This report tracks a search: we vary the biaxial strain in the (111) plane for GaSb (zinc blende) until its volume per atom reaches 28.579 Å³ within 0.100 Å³, calculating with PBE in GPAW. We restrict the search to -4.5, -3, -1.5 and 0 %, since the setup allows runs at these settings only.

We begin with a run at 0 %, which gives 29.937 Å³. The current value is too high, and stretching a crystal usually gives it more volume. The next run therefore uses −3 % and returns 28.577 Å³. The value is close enough to 28.579 Å³, so no further runs follow.